**Finding the pressure at which FeCoNi2 (F-43m) reaches a target density**

Exercise: at which pressure does the density of FeCoNi2 (F-43m) reach 8.62 g/cm³, within 0.02 g/cm³? Calculations with PBE in VASP 6.6.1 answer this. The available settings are limited to 0, 3, 6 and 9 GPa.

The first run, at 9 GPa, gives 8.99 g/cm³. The value is too high. We know that pressure raises the density, so 6 GPa is the setting to try, and it yields 8.87 g/cm³. Drawing a straight line through the last two points puts the target near −0.2 GPa. We run the nearest setting, 0 GPa, and get 8.61 g/cm³. This is within the tolerance, and the search stops here, after three runs.